For 14 crystals that contain tungsten, a Grüneisen parameter of 0.989 is sought, within 0.030. One candidate at a time is calculated, using PBEsol in VASP 6.6.1.

Values of shear modulus from earlier calculations are available for all candidates. They are shown here.

| candidate | structure | shear modulus (GPa) |
|---|---|---|
| NbWMo2 | Cmmm | 117.3 |
| WTeS | F-43m | 13.9 |
| BaW2PbO8 | I-4 | 23.7 |
| WMoC2 | P-3m1 | 242.8 |
| NbWSi4 | P4/mmm | 169.9 |
| CrW3 | Fm-3m | 143.2 |
| HfW2 | cubic Laves | 97.8 |
| BaWO4 | I4_1/a | 25.3 |
| RuWSi | half-Heusler | 85.7 |
| VW | Fd-3m | 73.0 |
| WP | WC type | 152.3 |
| Ta3W | Fm-3m | 76.4 |
| TaRuWMo | F-43m | 122.2 |
| TaW | CsCl type | 79.8 |

Earlier results for crystals that contain tungsten show that those with a higher shear modulus mostly have a larger Grüneisen parameter. This is used to guide the choice. For RuWSi, taken first, a Grüneisen parameter of 1.470 is found. The value is too high. The next candidate, WTeS, has a lower shear modulus (13.9 GPa). For it, 0.985 is obtained. With this crystal, the search is complete after two runs.